This search targets a minimum direct gap of 0.486 eV (within 0.006 eV) for GaInAsP (P3m1), varying the strain along [0001] under uniaxial stress. All runs use SCAN in GPAW. Structural relaxation was done separately, with PBEsol. Runs can be performed at 0, +0.75, +1.5 and +2.25 %, but not at any intermediate setting.

A first run at 0 % gives 0.617 eV. Starting from an extreme setting, the first result came out too high. This leaves the settings on one side only, and the next run, with +0.75 %, yields 0.584 eV. Not far enough yet. Continuing to +2.25 % gives 0.488 eV. This lies within the tolerance, which completes the search.